Finding the right biaxial strain in the (110) plane for a target strain normal to the plane of BaTiO3 (P4mm)

We want to find the biaxial strain in the (110) plane at which BaTiO3 (P4mm) has a strain normal to the plane of -0.78 %, to within 0.10 %. The calculations use PBE in GPAW 26.7.0. Keep in mind that the runs are limited to -2.4, -1.2, +1.2 and +2.4 %.

We start at -1.2 % and get 0.60 %. The current value is too high. From physics, a crystal that is stretched in a plane usually gets thinner across it, so the search moves on to +2.4 %. The result is -1.10 %. Going by a straight line through the two latest runs, the target sits at about +1.7 %. We run at +1.2 % and obtain -0.56 %. No setting works here. The settings +1.2 % and +2.4 % are neighbours, and the target -0.78 % falls between their results without either being close enough. The best we can do is +1.2 %, at -0.56 %. Interpolating linearly, the target would be hit at about +1.7 %.